At which strain along [010] under uniaxial stress does Si13Ge (Cm) have a volume per atom of 20.24 Å³, to within 0.02 Å³? We address this with r2SCAN calculations in VASP. Only the settings -1.6, -0.8, 0, +0.8 and +1.6 % were available for the runs.

At -0.8 %, the calculation yields 20.18 Å³. The result so far is too low. It is known that stretching a crystal usually gives it more volume. The next run therefore uses +0.8 %. It gives 20.38 Å³.

A linear estimate from the last two points puts the target near -0.32 %. We run at 0 %, the closest setting available. The result is 20.28 Å³. Neither -0.8 % nor 0 % gives a result within the tolerance. Their results lie on opposite sides of the target of 20.24 Å³. The closest value is 20.28 Å³, from 0 %. Linear interpolation between them gives approximately -0.32 %.